## Mean nearest-neighbour distance of Ge5SnN8 (Pm) as a function of share of Ge replaced by Si

For Ge5SnN8 (Pm), the share of Ge replaced by Si is adjusted until the calculated mean nearest-neighbour distance lies within 0.005 Å of 1.849 Å. All runs use r2SCAN in VASP. The set of permitted settings is restricted to 0, 40, 60, 80 and 100 %.

The search begins at 100 %, where the value obtained is 1.748 Å.

With 60 %, the next run gives 1.772 Å. This setting was chosen because the first run, made at the outermost available setting, gave a value below the target, which leaves settings on one side only.

Right direction, insufficient step. Next run at 40 %: 1.787 Å.

The previous step did not go far enough, so the setting is moved on in the same direction, to 0 %. This gives 1.849 Å.

With this result the target of 1.849 Å is reached within the tolerance, and the search stops.